**Screening crystals that contain mercury for a chosen transverse speed of sound**

Among 12 crystals that contain mercury, we are looking for one with a transverse speed of sound of 0.90 km/s, within 0.04 km/s. We compute the transverse speed of sound for one crystal after another, using SevenNet-0+D3(BJ) in SevenNet. From earlier calculations, we already know the mean nearest-neighbour distance of each candidate:

```
candidate        structure  mean nearest-neighbour distance (Å)
HgCdTe2                 Cm                                 2.83
HgS            zinc blende                                 2.57
MgCdHg2Te4              Pc                                 2.80
HgSe           zinc blende                                 2.68
ZnCd2HgTe4              Cm                                 2.73
AlHgAsSe               R3m                                 2.46
Mg2ZnCd2HgO6            Cm                                 2.04
Li2HgGeO4           C222_1                                 1.88
MgCdHgO3                Cm                                 2.08
Zn2CdHgTe2Se2         Cmm2                                 2.58
Zn5HgSe2S4              Cm                                 2.38
HgTe           zinc blende                                 2.84
```

Among crystals that contain mercury, earlier results show that a larger mean nearest-neighbour distance mostly comes with a lower transverse speed of sound. This guides which candidate we try next.

1. We start with ZnCd2HgTe4, and its transverse speed of sound comes out as 1.18 km/s.
2. The result exceeds the target. The next choice, HgTe, has a larger mean nearest-neighbour distance of 2.84 Å and gives 0.92 km/s.

That matches the target of 0.90 km/s, and we can stop after two runs.